Using PySCF with PBE+D3, we search for the pressure at which the minimum direct gap of AlP (zinc blende) equals 3.666 eV, allowing 0.020 eV. We used structures previously relaxed at the PBEsol level. Runs can be performed at 0, 1.5, 3 and 4.5 GPa, but not at any intermediate setting.

Starting at 1.5 GPa, we obtain 3.405 eV. The result falls short of the target, and with one point the direction is unclear. At 0 GPa we obtain 3.261 eV.

By a linear estimate the target lies near 4.2 GPa. The nearest setting we can use is 4.5 GPa, which gives 3.669 eV. This matches the target of 3.666 eV within the tolerance, so the search ends.